The aim is to find, among 9 crystals that contain magnesium, a crystal with a maximum zone-centre phonon frequency without LO shift of 1069.6 cm⁻¹, allowing 20.0 cm⁻¹. Calculations with r2SCAN in the unnamed code are done for one candidate after another.

The mean nearest-neighbour distance of every candidate is already known from earlier calculations and is collected below.

```
candidate    structure  mean nearest-neighbour distance (Å)
Mg2AlAuTe4       I-42m                               2.6902
MgZn           WC type                               2.8459
Mg3As2           Pn-3m                               2.6686
MgCdS2           I-42d                               2.4730
Li2MgBi         P4/mmm                               3.0692
LaMgBN          P4/nmm                               1.9713
Ca2MgTeO6        Fm-3m                               2.0764
Mg5Te2S3           R3m                               2.5171
MgGeAsP     I2_12_12_1                               2.4176
```

Earlier results give a useful pointer here: among crystals that contain magnesium, those with a larger mean nearest-neighbour distance tend, in most cases, to have a lower maximum zone-centre phonon frequency without LO shift.

1. The search starts with MgZn, whose maximum zone-centre phonon frequency without LO shift is found to be 262.3 cm⁻¹.
2. That falls short of the target, which points to a smaller mean nearest-neighbour distance. The next candidate is LaMgBN (1.9713 Å), and it yields 1064.0 cm⁻¹.

That crystal meets the target within the tolerance, so the search concludes here, having taken two runs.